**Strain along [001] under uniaxial stress and the density of RhRu2 (C2/c)**

For RhRu2 (C2/c), the aim is a density of 12.927 g/cm³ within 0.010 g/cm³, reached by varying the strain along [001] under uniaxial stress. The runs use LDA in GPAW. Runs can be carried out at -2.4, -1.2, 0, +1.2 and +2.4 %, and at no other setting.

The opening run is made at -2.4 % and gives 13.025 g/cm³. Physical reasoning fixes the next step. The present value is too high, and stretching a crystal usually lowers its density, so the search continues with -1.2 %, giving 12.965 g/cm³. A straight line through the last two runs reaches the target at about -0.4 %. The nearest available setting is 0 %, which gives 12.903 g/cm³. The search ends without a setting that satisfies the tolerance. The results for -1.2 % and 0 %, adjacent among the available settings, bracket the target of 12.927 g/cm³ without falling within the tolerance of it. The closest result is 12.903 g/cm³, obtained with 0 %. A straight line between the two results meets the target near -0.5 %.